Which of 10 crystals that contain copper has an elastic constant C12 of 48.9 GPa, to within 6.0 GPa? The elastic constant C12 is calculated for one candidate after another with PET-OMAD-S in UPET 0.3.1.

Listed here is formation energy for the candidates, as found in earlier calculations.

```json
[
  {"candidate": "CuAg3Ru4", "structure": "R-3m", "formation energy (eV/atom)": 0.5235},
  {"candidate": "CuAsN2", "structure": "I-42d", "formation energy (eV/atom)": 0.4004},
  {"candidate": "Mg2CuAsP", "structure": "P3m1", "formation energy (eV/atom)": -0.3619},
  {"candidate": "Ti2CuRu", "structure": "P4/mmm", "formation energy (eV/atom)": -0.3694},
  {"candidate": "AlCuAg", "structure": "half-Heusler", "formation energy (eV/atom)": 0.1092},
  {"candidate": "Al3Cu3Ir2", "structure": "P-6m2", "formation energy (eV/atom)": -0.3089},
  {"candidate": "Ta2Al5Cu", "structure": "P4/mmm", "formation energy (eV/atom)": -0.2187},
  {"candidate": "Cs2CuAsBr6", "structure": "P4/mmm", "formation energy (eV/atom)": -1.0576},
  {"candidate": "SrCu2Se2", "structure": "I4/mmm", "formation energy (eV/atom)": -0.8363},
  {"candidate": "Li2CuAs", "structure": "P6_3/mmc", "formation energy (eV/atom)": -0.5126}
]
```

Earlier results for crystals that contain copper show that those with a higher formation energy mostly have a higher elastic constant C12. This guides the choice among the candidates.

The first candidate is Cs2CuAsBr6, with an elastic constant C12 of 17.4 GPa.

Too low. Next is Li2CuAs, whose formation energy of -0.5126 eV/atom is higher, with a result of 46.8 GPa.

Here the result is within the tolerance around the target 48.9 GPa, so this is the crystal sought.